# Finding the biaxial strain in the (010) plane at which Sn5TeSe2S2 (Imm2) reaches a given in-plane stress

At which biaxial strain in the (010) plane does the in-plane stress of Sn5TeSe2S2 (Imm2) reach −1.09 GPa, within 0.20 GPa? Calculations with LDA in CP2K answer this. We can run at -1.5, -0.75, +0.75 and +1.5 % and at no other setting.

The first run, at +1.5 %, gives 1.74 GPa. The value so far is too high. Since more stretching needs more tensile stress, the next setting is +0.75 %, which gives 0.94 GPa. From a straight line through the last two runs, the estimate is −1.15 %. The run at −1.5 %, nearest to it, gives −2.14 GPa. A straight line through the last two runs reaches the target near −0.73 %. The nearest available setting, −0.75 %, gives −0.97 GPa. This lies close enough to the target of −1.09 GPa, and the search is complete after four runs.